**Biaxial strain in the (010) plane as a means of setting the density of W3MoS8 (Imm2)**

This section determines the biaxial strain in the (010) plane at which W3MoS8 (Imm2) attains a density of 7.574 g/cm³, within 0.020 g/cm³, using PBE+D3(BJ) calculations carried out in VASP. Calculations are available at -3, -2, -1 and 0 % and at no other settings.

Starting at -1 % gives a value of 7.319 g/cm³. With the current result too low, the next step follows from the fact that stretching a crystal usually lowers its density. That step is -2 %, and its value is 7.444 g/cm³. Fitting a straight line to the last two runs gives an estimate of about -3.0 % for the target. With -3 % as the nearest available setting, the result is 7.573 g/cm³. Here the result agrees with the target of 7.574 g/cm³ to within the tolerance, and the search closes after three runs.